## A search over crystals of space group F-43m for a chosen elastic constant C44

Our goal is a crystal with an elastic constant C44 of 40.95 GPa, within 2.00 GPa, among 10 crystals of space group F-43m. With vdW-DF-cx in SIESTA 5.4.2, we calculate one candidate at a time until we find one.

Earlier calculations already give the mean nearest-neighbour distance for each candidate, as listed in the following table.

```
candidate	mean nearest-neighbour distance (Å)
LiMgPtSn	2.809
LiZrAlPd	2.744
LiTiAlPd	2.654
Li2InNi	2.684
Li2InAg	2.844
LiHfAlPd	2.728
Li2InPt	2.757
LiMgPdSn	2.814
LiMgAuSn	2.891
Li2InPd	2.766
```

For crystals of space group F-43m, earlier results suggest that a larger mean nearest-neighbour distance mostly goes with a lower elastic constant C44. This trend helps us decide which candidate to try next.

The first candidate is LiHfAlPd, and the calculation gives 104.65 GPa. Since we are above the target, the next candidate should have a larger mean nearest-neighbour distance. We choose LiMgAuSn, whose mean nearest-neighbour distance is 2.891 Å, and get 42.05 GPa. With this result the search is over, because this crystal is the one being sought.